**Finding the pressure that gives WMoS4 (P-6m2) a wanted minimum direct gap**

Using BLYP in SIESTA 5.4.2, the minimum direct gap of WMoS4 (P-6m2) is calculated at several values of the pressure until it comes to 1.631 eV, within 0.008 eV. The crystal structures were relaxed beforehand with PBE+D3(BJ), a different method from the one used for these values. Possible runs are restricted to the settings 0, 2, 4 and 6 GPa.

We start at 0 GPa and obtain 1.563 eV. First run: extreme setting, value too low. Only the settings on one side remain, so 2 GPa comes next. Result: 1.609 eV. The direction was right but the step too small. A run at 6 GPa gives 1.692 eV. A linear estimate through the two latest runs points to about 3.1 GPa. Taking the nearest setting, 4 GPa, we obtain 1.651 eV. The search ends without a match. The target 1.631 eV lies between the results for 2 GPa and 4 GPa, which are neighbouring settings, but neither result is within the tolerance. The closer one is 4 GPa, with 1.651 eV. A straight line between the two results reaches the target at about 3.0 GPa.

The table below lists all runs described above, in the order in which they were made.

\begin{tabular}{lr}
\hline
pressure (GPa) & minimum direct gap (eV) \\
\hline
0 & 1.563 \\
2 & 1.609 \\
6 & 1.692 \\
4 & 1.651 \\
\hline
\end{tabular}